Finding the share of Ga replaced by In that gives GaAlP2 (P3m1) a chosen lattice parameter a

At which share of Ga replaced by In does the lattice parameter a of GaAlP2 (P3m1) reach 3.957 Å, within 0.008 Å? This is answered by calculations with MACE-MPA-0 in MACE. Within this protocol, a run can be made at each of 0, 33.3, 66.7 and 100 %, and at no setting outside this list.

Starting at 66.7 %, the result is 4.006 Å. A second run at 100 % is needed, as the value is too high and one point alone cannot show which way to go. It yields 4.053 Å. From the last two results a linear estimate of 32 % follows. The nearest available setting to this is 33.3 %, which gives 3.953 Å. This value satisfies the tolerance, so the protocol stops at this point.